### Search over biaxial strain in the (001) plane for a target volume per atom in Si4GeC5 (I-4m2)

Calculations with GFN1-xTB in tblite were used to establish at which biaxial strain in the (001) plane the volume per atom of Si4GeC5 (I-4m2) comes to 11.78 Å³, with a tolerance of 0.02 Å³. The runs are restricted to the settings 0, +0.8, +1.6 and +2.4 %.

Starting at 0 % gave 11.46 Å³. As the result is too low and stretching a crystal usually gives it more volume, the search was moved accordingly. With +1.6 %, 11.67 Å³ was obtained. Joining the last two results by a straight line puts the target at roughly +2.44 %. At +2.4 %, the nearest available setting, the result was 11.77 Å³. This lies within the tolerance, and the search was completed.